**Finding a target density among crystals of space group Cmmm**

Question: which of these 11 crystals of space group Cmmm reaches a density of 17.917 g/cm³, within 0.400 g/cm³? We answer it with PET-OMAD-S in UPET 0.3.1, one candidate per run. The mean atomic mass of each candidate is already known. It is listed below.

| candidate | mean atomic mass (u) |
|---|---|
| HfV2Si3 | 61 |
| TiMo3 | 84 |
| ScHfCo4Si4 | 57 |
| W5Mo | 169 |
| AlGaCu10Hg4 | 96 |
| LaGa2Pd | 96 |
| TlBiBr4 | 122 |
| La4NiO8 | 57 |
| HfNb5N6 | 61 |
| Ta2NbW3 | 168 |
| TaMo3 | 117 |

We use a trend from earlier results. In crystals of space group Cmmm, a higher mean atomic mass usually comes with a higher density. The search begins with TaMo3, which gives 12.284 g/cm³. This is too low. So we pick a crystal with a higher mean atomic mass: W5Mo, with 169 u. It gives 17.953 g/cm³. This matches the target of 17.917 g/cm³. The search ends here.